**Locating a desired change in volume per atom among point defects in crystals that contain arsenic**

We screened 12 point defects in crystals that contain arsenic for a change in volume per atom of 2.877 %, within 0.200 %, by calculating one candidate at a time with r2SCAN in the unnamed code. The distance to the site's neighbours of each candidate, known from earlier calculations, is listed below.

```
candidate    crystal structure                                            defect  mean distance to neighbours (Å)
GaIn4Sb3As2                 Cm                        Zn-doped, cell of 30 atoms                           2.5899
Al6SbAs5                  P3m1                        Hg-doped, cell of 48 atoms                           2.6141
CdSiAs2                  I-42d                        Au-doped, cell of 40 atoms                           2.5535
Ta4As3P                     C2                        Sb-doped, cell of 32 atoms                           2.7081
CdSnAs2                  I-42d                        Zn-doped, cell of 32 atoms                           2.5198
CuAsS                     Pnma                        Sn-doped, cell of 48 atoms                           2.5850
Ga2AsP                      Pm                        Ge-doped, cell of 24 atoms                           2.4246
Cu3AsS4                 Pmn2_1                        Pb-doped, cell of 32 atoms                           2.8079
AlIn2As3                  P3m1                        Se-doped, cell of 48 atoms                           2.7371
In6SbAs2P3                P31m                                          5.56% Pb                           2.7687
GaIn3AsN3                   Cm  8.33% S, +1% biaxial strain in the (11-20) plane                           2.5093
Al2Ga2As3P               P-4m2                         N-doped, cell of 32 atoms                           2.0167
```

Earlier results for point defects in crystals that contain arsenic showed that those with a larger distance to the site's neighbours mostly had a larger change in volume per atom. This trend guided the choice of candidates. The calculation for Sn-doped CuAsS, the first candidate, yielded 0.885 %. The value lay below the target, and the search moved to a larger distance to the site's neighbours. The candidate In6SbAs2P3 with 5.56% Pb, with a distance to the site's neighbours of 2.7687 Å, gave 1.390 %. As the result was too low, Pb-doped Cu3AsS4 followed, with a larger distance to the site's neighbours of 2.8079 Å. It gave 5.109 %. The interval from 2.7687 Å to 2.8079 Å in distance to the site's neighbours was indicated by the results and the search rule as the location of the wanted crystal. No untried candidate lay within it, so the search was closed. The closest computed value was that of In6SbAs2P3 with 5.56% Pb, 1.390 %.